Using PBE0@PBE in GPAW 26.7.0, we calculate the minimum direct gap of 14 crystals of space group R3c one at a time until one reaches 5.31 eV, within 0.20 eV. The geometries were taken from an earlier relaxation with PBEsol, a method different from the one used here.

The mean atomic mass is already known for every candidate and is listed below:

| candidate | mean atomic mass (u) |
|---|---|
| GaBiS3 | 74.98 |
| NaNbO3 | 32.78 |
| AlBiS3 | 66.43 |
| AlInS3 | 47.60 |
| GaInO3 | 46.51 |
| HfZnO3 | 58.37 |
| ZrZnO3 | 40.92 |
| Ag3AsO3 | 63.79 |
| LiBiO3 | 52.78 |
| GaInS3 | 56.14 |
| AlGaO3 | 28.94 |
| InBiS3 | 84.00 |
| AlInO3 | 37.96 |
| LiNbO3 | 29.57 |

Among crystals of space group R3c, a higher mean atomic mass has mostly gone together with a smaller minimum direct gap in earlier results. This trend, which we apply only within crystals of space group R3c, guides our choice. The first candidate is AlInO3, whose minimum direct gap comes out at 4.75 eV. The result is too low, so we pick LiNbO3, which has a lower mean atomic mass of 29.57 u. Its calculation gives 6.18 eV. Taking the last two results as points on a straight line places the target at a mean atomic mass near 34.67 u. With 32.78 u, NaNbO3 is the nearest remaining candidate. It gives 5.27 eV. We have therefore found the crystal in question and can stop here.